Task: find the biaxial strain in the (001) plane at which SiGe2SnO8 (P-1) has a mean nearest-neighbour distance of 1.8608 Å, give or take 0.0005 Å. Each run uses PBE in GPAW 26.7.0. The available settings are -0.5, 0, +0.5 and +1 %. No others can be run.

Run one, at 0 %, returns 1.8647 Å. The current value is too high. It is known that stretching a crystal usually moves its atoms apart. This points towards -0.5 %, which gives 1.8611 Å. This is within the tolerance, so the search ends.